**A search over strain along [001] under uniaxial stress for a chosen minimum direct gap of ZnCdSnO4 (Pmma)**

Calculations with PBEsol in SIESTA 5.4.2 were used to determine at which strain along [001] under uniaxial stress the minimum direct gap of ZnCdSnO4 (Pmma) came to 0.42 eV, within 0.01 eV. Only the settings -1.5, 0, +1.5 and +3 % were available for the runs.

A first run was made at 0 % and gave 0.49 eV. The value was too high. Since one run alone did not show which way to go, a second run followed at +3 %, giving 0.35 eV. A straight line through the last two runs reached the target at about +1.5 %. The nearest available setting was +1.5 %, which gave 0.42 eV. Since this fell within the tolerance, the search stopped after three runs.